Finding the pressure that sets the minimum direct gap of GaN (wurtzite)

For GaN (wurtzite) we seek the pressure that brings its minimum direct gap to 3.39 eV, allowing a tolerance of 0.02 eV. The calculations are run with G0W0@PBEsol in VASP 6.6.1. It should be borne in mind that the atomic positions and cell shapes come from a prior relaxation with PBEsol. It should be borne in mind that the computations are limited to 0, 4, 8 and 16 GPa.

We begin at 0 GPa and obtain 3.16 eV. With the first run made at a limit of the range and its value too low, settings on only one side are left for consideration. 8 GPa is selected next. The result is 3.43 eV.

The target lies between the results at 0 GPa and 8 GPa, so the next run is at 4 GPa, between the two. It gives 3.33 eV. The target of 3.39 eV lies between the results for 4 GPa and 8 GPa, which are neighbouring settings, but neither result is within the tolerance. The closer of the two is 8 GPa, with 3.43 eV. A straight line between the two results reaches the target at about 6.4 GPa.